We search 11 films that contain magnesium for an ionisation energy of 4.6 eV, within 0.1 eV. The calculations use PBE+D3(BJ) in GPAW 26.7.0. One candidate is done at a time. Before these calculations, the structures were relaxed with PBEsol. The table lists the band gap of each candidate. The values come from earlier calculations.

\begin{tabular}{lrrr}
\hline
candidate & crystal structure & film & band gap (eV) \\
\hline
Mg2Si(110) & antifluorite & 11.2 Å & 0.2 \\
KMgSb(10-10) & P6\_3mc & 8.3 Å & 0.8 \\
Mg3H2I2Cl2(100) & – & 7 Å, I at the surface & 2.5 \\
MgSe(10-10) & wurtzite & 14.6 Å & 2.6 \\
MgZnTe2(11-20) & P3m1 & 8.8 Å & 2.3 \\
MgPbO2(100) & P4/nmm & 6.0 Å & 1.6 \\
MgZn2Te3(11-20) & P3m1 & 8.7 Å & 2.1 \\
MgSiO3(100) & C2/m & 20.7 Å & 3.4 \\
MgSiN2(110) & I-42d & 9.8 Å & 2.7 \\
MgZnSe2(11-20) & R3m & 4.1 Å & 3.0 \\
MgZn2CdS4(11-20) & P3m1 & 3.9 Å & 3.1 \\
\hline
\end{tabular}

The choice rests on earlier results for films that contain magnesium. In these, the band gap and the ionisation energy mostly rise together.

The search begins with Mg2Si(110), whose ionisation energy is 3.9 eV. The result is below the target. So the next pick is KMgSb(10-10), with a larger band gap of 0.8 eV. It gives 2.6 eV. The result for KMgSb(10-10) moved away from the target. This goes against the rule of thumb. So the band gap is not all that counts. The search goes on. Since the result is too low, the next candidate has a larger band gap. This is MgSe(10-10), with 2.6 eV. Its result: 6.2 eV. Draw a straight line through the last two results. The target falls at a band gap of roughly 1.8 eV. Next: MgPbO2(100), with 1.6 eV. It gives 4.6 eV. The result is within the tolerance. The search ends with this crystal.